# Screen of crystals that contain zinc by longitudinal speed of sound

Using Stillinger-Weber in LAMMPS, the longitudinal speed of sound is calculated candidate by candidate until one of the 10 crystals that contain zinc comes within 0.060 km/s of 3.306 km/s.

Below, each candidate is shown with its mean atomic mass, which is available in advance.

```
candidate            mean atomic mass (u)
ZnCd4HgS6 (Cm)                       75.7
Zn2Cd2Te2SeS (Amm2)                  90.2
Zn3CdHgSe5 (Imm2)                    90.4
Zn4Te3Se (I-42m)                     90.4
ZnHg3Te4 (P-43m)                    147.2
Zn2Cd2Te3Se (P3m1)                  102.2
ZnCdHgS3 (P3m1)                      79.1
ZnCd2Hg2Te5 (Imm2)                  132.9
Zn2Cd5Se6S (R3m)                     85.6
HgZnTe2 (P6_3mc)                    130.3
```

Guided by earlier results for crystals that contain zinc, the search assumes that a higher mean atomic mass mostly means a lower longitudinal speed of sound.

1. First in line is Zn4Te3Se, with a longitudinal speed of sound of 4.212 km/s.
2. Too high. The search turns to HgZnTe2, whose mean atomic mass of 130.3 u is higher, and finds 3.179 km/s.
3. That is too low, so a crystal with a lower mean atomic mass comes next: Zn2Cd2Te3Se, with 102.2 u. It gives 3.761 km/s.

No crystal was found. The search rule, together with the values computed so far, places the wanted mean atomic mass between 102.2 u and 130.3 u. None of the candidates not yet computed lies in this window. For reference, the nearest result was that of HgZnTe2: 3.179 km/s.